This search looks for a crystal among 9 single layers whose density of states near the Fermi level comes to 0.55 states/eV per atom, to within 0.02 states/eV per atom. Each is calculated in turn with PW91 in Quantum ESPRESSO. For each candidate, mean nearest-neighbour distance is already known from earlier calculations:

```
candidate  mean nearest-neighbour distance (Å)
Ga2PbTe4                                  2.91
VIN                                       2.26
ReMoSe4                                   2.52
SnTe2                                     2.98
ReSeS                                     2.45
ReMoS4                                    2.40
ReMoTe4                                   2.72
TaIN                                      2.37
NbIN                                      2.38
```

Earlier results on single layers show a trend: where mean nearest-neighbour distance is larger, density of states near the Fermi level is mostly lower. Candidates are chosen with this in mind. Starting with Ga2PbTe4, the density of states near the Fermi level comes out as 0.26 states/eV per atom. Result too low. Next candidate ReMoSe4, mean nearest-neighbour distance 2.52 Å, smaller than before. Result 0.48 states/eV per atom. A straight line through the last two results puts the target at a mean nearest-neighbour distance of about 2.40 Å. Closest remaining: ReMoS4 (2.40 Å), giving 0.56 states/eV per atom. This crystal meets the target within tolerance. The search stops here.